### Search for a target mean nearest-neighbour distance among crystals that contain indium

The aim is to find, among 11 crystals that contain indium, one with a mean nearest-neighbour distance of 3.3216 Å to within 0.0300 Å. Candidates are calculated one after another using LDA in CP2K.

For all candidates, the mean atomic mass is known already, as listed here.

\begin{tabular}{lr}
\hline
candidate & mean atomic mass (u) \\
\hline
Ga3In2As4N (R3m) & 75 \\
Al2GaInN4 (P-4m2) & 37 \\
Ga3InP4 (P3m1) & 56 \\
Ga5InSb3P3 (Cm) & 77 \\
AlInSbN (R3m) & 69 \\
GaIn2SbAs2 (P3m1) & 95 \\
YInAg2S4 (I-4) & 68 \\
Al2GaInN4 (I-42m) & 37 \\
InTl (R-3m) & 160 \\
GaInP2 (P-4m2) & 62 \\
In4O3 (P2\_1/m) & 72 \\
\hline
\end{tabular}

Earlier results for crystals that contain indium show that those with a higher mean atomic mass mostly have a larger mean nearest-neighbour distance, and this guides the choice.

As a starting point, Ga3InP4 is calculated, giving a mean nearest-neighbour distance of 2.3624 Å.

This is too low, so a crystal with a higher mean atomic mass comes next: InTl, whose mean atomic mass is 160 u. It gives 3.3161 Å.

This crystal is therefore the one sought, and the search ends.